To find out which biaxial strain in the (001) plane brought the minimum direct gap of Zr3HfO8 (P-42m) to 6.355 eV (within 0.030 eV), I did a series of calculations in GPAW with HSE06@PBE. The geometries came from an earlier relaxation with PBEsol. Only the settings -1, 0, +1 and +2 % were available for runs, so I could not check anything in between.

My first run was at 0 %. It gave 6.272 eV. Too low, and one point was not enough to know the direction. A second run at +2 % gave 5.846 eV. The result moved the wrong way, so the next setting was -1 %, on the opposite side. It gave 6.349 eV. That matched the target of 6.355 eV within the tolerance, so I stopped.